Crystals that contain selenium: locating a target minimum direct gap

Among 13 crystals that contain selenium, the one sought has a minimum direct gap of 0.377 eV, allowing 0.090 eV. Its minimum direct gap is obtained candidate by candidate with LDA in Quantum ESPRESSO 7.5. Known values of the formation energy from earlier calculations are collected for all candidates here.

```
candidate     structure  formation energy (eV/atom)
SrSe          rock salt                     -2.1251
RbLiSe           P4/nmm                     -1.2592
Pb2TeSe            R-3m                     -0.4424
Cd4Te3Se          P-43m                     -0.3805
MgHgSe2            P3m1                     -0.6913
MgZnSeS            P3m1                     -1.0471
Cd6SeS5            P3m1                     -0.6454
Bi2SeO2          I4/mmm                     -1.1631
WMoSe2S2          P-6m2                     -0.8387
Zn4CdSe5          I-4m2                     -0.6250
K2Se       antifluorite                     -1.1367
ZrSiSe4        I4_1/amd                     -0.7685
Zn4SeS3            P3m1                     -0.8250
```

Among crystals that contain selenium, a higher formation energy has mostly gone with a smaller minimum direct gap in earlier results, and the search uses this to choose. Starting with Cd6SeS5 gives 0.584 eV. With the result too high, Zn4CdSe5 is chosen for its higher formation energy of -0.6250 eV/atom. It returns 0.943 eV. The rule of thumb fails for Zn4CdSe5, whose result moved away from the target. The search continues with this in mind, as formation energy is not all that matters. Since the result exceeds the target, Cd4Te3Se follows, its formation energy being higher at -0.3805 eV/atom. The result is 0.418 eV. The search ends here, since this crystal meets the target of 0.377 eV.